## Dependence of the density of MnCoPdPt (Pmm2) on strain along [100] under uniaxial stress

The search described here concerns the strain along [100] under uniaxial stress at which the density of MnCoPdPt (Pmm2) attains 12.360 g/cm³, allowing a deviation of 0.004 g/cm³. It relies on calculations with PBE, run in VASP 6.6.1. The set of permitted settings comprises -1.5, -1, -0.5 and 0 % and nothing beyond these.

A first calculation is carried out at −1.5 % and returns 12.447 g/cm³. It is known that stretching a crystal usually lowers its density. As the value at this stage is too high, the search proceeds to −1 %, which gives 12.416 g/cm³. Drawing a straight line through the two most recent runs gives an estimate of about −0.10 %. Of the available settings, 0 % lies nearest, and the run there gives 12.358 g/cm³. This value lies within the tolerance, and the search concludes.